The question: which of 10 crystals of the WC type has an elastic constant C44 of 48.11 GPa, within 8.00 GPa? The elastic constant C44 is calculated with PBE in VASP, one candidate at a time.

Previous calculations already give one property for each candidate. That property is the mean nearest-neighbour distance. The table shows it.

| candidate | mean nearest-neighbour distance (Å) |
|---|---|
| CdAu | 2.9278 |
| ZrN | 2.3266 |
| CdAg | 2.9806 |
| TaN | 2.2377 |
| MoP | 2.4604 |
| MoSb | 2.7407 |
| MoC | 2.1988 |
| TaP | 2.5413 |
| WP | 2.4682 |
| MgCd | 3.0464 |

Earlier results for crystals of the WC type show a trend. Those with a larger mean nearest-neighbour distance mostly have a lower elastic constant C44. We use this to guide the choice.

The first candidate is WP. Its elastic constant C44 comes out as 174.20 GPa.

Too high. The next choice is CdAu, whose mean nearest-neighbour distance is larger, at 2.9278 Å. Its result is 36.72 GPa.

The result is too low. MoSb has a smaller mean nearest-neighbour distance, namely 2.7407 Å. It comes out at 125.22 GPa.

The search ends here without a match. From the results so far and the rule that guided the search, the wanted crystal should have a mean nearest-neighbour distance between 2.7407 Å and 2.9278 Å. None of the untried candidates has a mean nearest-neighbour distance in that range. The closest result was that of CdAu, at 36.72 GPa.